### Tuning the band gap of Y2Sc2Al3N7 (R-3m) by biaxial strain in the (0001) plane

At what biaxial strain in the (0001) plane does the band gap of Y2Sc2Al3N7 (R-3m) come to 0.266 eV, within 0.004 eV? Calculations with LDA in SIESTA will settle this. The structures used here were not relaxed with the same method. They had been relaxed earlier with PBE. We should keep in mind that runs can only be made at the following settings: 0, +1.2, +2.4 and +3.6 %.

Starting at 0 %, we find 0.231 eV. The first run used a setting at one end of the available range, and its value came out too low. Only settings on one side remain, so the next run uses +2.4 %. It gives 0.294 eV. A straight line through the last two runs reaches the target at about +1.3 %. The nearest available setting is +1.2 %, and it gives 0.266 eV. That lies within the tolerance of the target, so the search ends here.